You want to know what pressure brings the maximum atomic spin moment of Fe2AsI (R3m) to 2.57 μB, give or take 0.01 μB. I find out with r2SCAN+rVV10 in VASP. Before these calculations, rev-vdW-DF2 serves to relax the crystal structures. I can run the calculations at 0, 1.5, 3, 4.5 and 6 GPa and at no other settings.

Starting at 0 GPa, I get a value of 2.93 μB.

The first run was made at an extreme of the available settings, and the value obtained was too high. Only the settings on one side therefore remain, and 3 GPa is taken next. It gives 2.57 μB.

This meets the target 2.57 μB within the tolerance, so no further runs are needed.